Here the goal is a minimum direct gap of 1.51 eV, to within 0.09 eV, among 11 crystals of space group Pm. I did the calculations one by one with PBEsol in Quantum ESPRESSO 7.5. For each candidate, the volume per atom is known from earlier calculations and is shown below.

```
candidate,volume per atom (Å³)
YAlGa2As4,25.29
Zn3CdSeS3,21.24
YAlGa2P4,22.62
SiGe4SnN8,12.70
Mg4Te2SeS,28.46
Zr2HfPb3O9,14.36
B2AsP,12.58
Al3GaSb4,28.92
Al3InAs3P,23.40
Ba2SrTi3O9,12.44
ZnBe3O4,8.02
```

For crystals of space group Pm, earlier results show that those with a larger volume per atom mostly have a smaller minimum direct gap, so I used that to guide the choice.

For Ba2SrTi3O9, my first candidate, the minimum direct gap is 2.41 eV.

With the value too high, the next candidate is YAlGa2P4, with a larger volume per atom (22.62 Å³). It yields 1.08 eV.

A linear estimate from the last two results gives a volume per atom of roughly 19.33 Å³, so I went with Zn3CdSeS3 (21.24 Å³), the closest left, and got 1.50 eV.

That matches 1.51 eV, so this is the crystal I was after, found in three runs.